Among 13 crystals that contain aluminium, a minimum direct gap of 3.7 eV (tolerance 0.1 eV) is sought. Each candidate is calculated in turn with PBEsol using VASP. The following table gives the known mean atomic mass of every candidate.

<table>
<tr><th>candidate</th><th>mean atomic mass (u)</th></tr>
<tr><td>Al3InSe6 (Cm)</td><td>66.96</td></tr>
<tr><td>AlGa2In2N5 (R-3m)</td><td>46.61</td></tr>
<tr><td>Al2GaBN4 (Pm)</td><td>23.82</td></tr>
<tr><td>Al3In5AsP7 (Cm)</td><td>59.17</td></tr>
<tr><td>Al3GaP4 (P-43m)</td><td>34.32</td></tr>
<tr><td>CaAl2C2 (P-3m1)</td><td>23.61</td></tr>
<tr><td>Al2Si2O7 (C2/c)</td><td>20.19</td></tr>
<tr><td>Al3Ga2In2P7 (I-4m2)</td><td>47.63</td></tr>
<tr><td>Al2InN3 (Cm)</td><td>35.13</td></tr>
<tr><td>Al2GaBAs4 (Cm)</td><td>54.27</td></tr>
<tr><td>YAlS3 (R-3c)</td><td>42.41</td></tr>
<tr><td>SrHfAl2O6 (P4/mmm)</td><td>41.61</td></tr>
<tr><td>AlGa2N3 (P-3m1)</td><td>34.74</td></tr>
</table>

Trend from earlier results, limited to crystals that contain aluminium: higher mean atomic mass, mostly smaller minimum direct gap. Candidates are picked accordingly. The search starts with YAlS3, which gives 1.3 eV. This is too low, so the next candidate has a lower mean atomic mass: Al2Si2O7, with 20.19 u. It gives 5.1 eV. The straight line through the last two results reaches the target at a mean atomic mass of about 28.38 u, and Al2GaBN4 (23.82 u) is closest among those left. It gives 3.7 eV. This crystal meets the criterion, so no further candidates are checked.